### Which strain along [010] under uniaxial stress gives As2Se3 (C2/m) the transverse strain I want

I wanted the strain along [010] under uniaxial stress at which As2Se3 (C2/m) has a transverse strain of 0.775 %, to within 0.080 %. To find it, I ran HSE06+D3 in VASP 6.6.1. Runs are possible at -2, -1, +1 and +2 % and at no other settings.

First run: −1 %, result 0.359 %.

The result so far is too low. Since a crystal that is stretched in one direction usually shrinks across it, I moved to −2 %, which gives 0.770 %. That is close enough to 0.775 %, so I ended the search here.